Calculations with r2SCAN+rVV10 in VASP determine the biaxial strain in the (001) plane that brings the volume per atom of GeSnO2 (P4/nmm) to 16.027 Å³ within 0.070 Å³. The available settings are limited to -3, -1.5, 0, +1.5 and +3 %.

At 0 % the value is 15.361 Å³. As stretching a crystal usually gives it more volume, a value that is too low points to +3 %. That run gives 16.046 Å³. That matches 16.027 Å³ within tolerance, and the search stops here, after two runs. The setting for exactly 16.027 Å³, interpolated between runs, is about +2.92 %.